## Which pressure brings the lattice parameter a of HgTe (rock salt) to a set value

The question is which pressure gives HgTe (rock salt) a lattice parameter a of 5.988 Å, to within 0.006 Å, and it is answered by HSE06 calculations in VASP 6.6.1. Here the available settings are 0, 1, 2, 3 and 4 GPa, and results exist for no others.

We begin at 2 GPa and obtain 6.004 Å. The result up to now is too high. It is known that pressure usually shortens the lattice parameters, so the setting should be changed in that sense, and we therefore try 3 GPa, obtaining 5.974 Å. Although 5.988 Å falls between the results for the neighbouring settings 2 GPa and 3 GPa, neither of them comes within the tolerance, so the search ends without a match. Of the two, 3 GPa comes closest with 5.974 Å, and interpolating linearly between them puts the target near 2.5 GPa.